At what biaxial strain in the (0001) plane does the density of TaNbWC3 (P3m1) come to 12.55 g/cm³, within 0.01 g/cm³? Calculations with PBE in GPAW 26.7.0 answer this. The computed data cover only the settings -1.5, -1, -0.5 and 0 %.

Initially, at -1 %, the value is 12.62 g/cm³.

The value so far is too high. Since stretching a crystal usually lowers its density, the next run uses -0.5 %, which gives 12.55 g/cm³. The target of 12.55 g/cm³ is thus met within the tolerance.